### Matching the mean nearest-neighbour distance of Al4Ga2Sb4AsP (P3m1) to a target by changing the biaxial strain in the (0001) plane

The aim is to find the biaxial strain in the (0001) plane at which Al4Ga2Sb4AsP (P3m1) has a mean nearest-neighbour distance of 2.5137 Å, to within 0.0010 Å. Calculations use PET-OMAD-S in UPET 0.3.1. Calculations can be done at -2.4, -1.6, -0.8 and 0 % only.

We start at -0.8 %. The result is 2.5211 Å. The current result is too high. It is known that stretching a crystal usually moves its atoms apart. This points to -1.6 %, which gives 2.5132 Å. This value is within the tolerance of the target. The search took two runs in total. By interpolation, a value of exactly 2.5137 Å corresponds to about -1.549 %.